In this example we search among 10 point defects in crystals that contain nitrogen. The goal is a change in volume per atom of 1.702 %, within 0.200 %. We run PET-OMAD-S calculations in UPET, one candidate after another.

Before we start, let us look at what is known. Earlier calculations provide the distance to the site's neighbours of each candidate. The table lists them.

| candidate | crystal structure | defect | mean distance to neighbours (Å) |
|---|---|---|---|
| Sc3GaN4 | R-3m | 6.25% S | 2.38 |
| Zr5C2N3 | R-3m | 6.67% Hf | 2.24 |
| Ga2InN3 | I-4m2 | Ge-doped, +2% biaxial strain in the (001) plane, cell of 30 atoms | 1.91 |
| Ga4InN5 | R3m | Zn-doped, cell of 30 atoms | 2.03 |
| Sc2AlN3 | Immm | Ca-doped, cell of 30 atoms | 2.31 |
| Ge3Sn3N8 | Imm2 | Bi-doped, cell of 28 atoms | 2.20 |
| B4PN3 | Pmm2 | Si-doped, cell of 32 atoms | 1.92 |
| NbMoN2 | Pmm2 | 25% Sb | 2.37 |
| Hf2TiNb3N6 | P3m1 | S-doped, cell of 48 atoms | 2.37 |
| TiN | rock salt | 12.5% Nb | 2.15 |

Earlier results for point defects in crystals that contain nitrogen show a trend. Those with a larger distance to the site's neighbours mostly have a larger change in volume per atom. We use this to guide our choice.

We start with Si-doped B4PN3. The calculation gives -0.131 %. This falls short of the target. Next we look for a larger distance to the site's neighbours. We take TiN with 12.5% Nb, whose distance to the site's neighbours is 2.15 Å. It yields 1.712 %. Here we have found the crystal we were looking for. No more candidates need checking.